Among 13 crystals that contain hafnium, one with a band gap of 4.798 eV is wanted. Results within 0.200 eV count as a match. The band gap comes from RPBE calculations in GPAW, done for one candidate after another. The structures used here come from an earlier relaxation with PBE.

The table below shows the known mean atomic mass of each candidate.

| candidate | structure | mean atomic mass (u) |
|---|---|---|
| ZrHfSi2 | P2_1/m | 81.5 |
| Hf3SnO8 | C2/m | 65.2 |
| HfC | rock salt | 95.3 |
| Hf2CoNi3Si4 | C222 | 70.4 |
| HfTiPb2O6 | Pmm2 | 73.7 |
| Hf8AlGa3 | P422 | 138.7 |
| Na2Hf2O5 | P4/mmm | 53.7 |
| HfMoC | P3m1 | 95.5 |
| Zr3HfO8 | I-42m | 48.3 |
| Ba2ZrHfO6 | P4/mmm | 64.0 |
| Zr2HfGeSe8 | P-42m | 88.8 |
| Hf3Ti | P4/mmm | 145.8 |
| HfSiO4 | F-43m | 45.1 |

Among crystals that contain hafnium, a higher mean atomic mass mostly goes with a smaller band gap. This is known from earlier results. It helps us choose the next candidate. The first candidate is ZrHfSi2. Its band gap comes out as 0.000 eV. This is too low. The next choice is HfSiO4, which has a lower mean atomic mass of 45.1 u. Its result is 4.790 eV. The target of 4.798 eV is met within the tolerance. The search over crystals took two runs.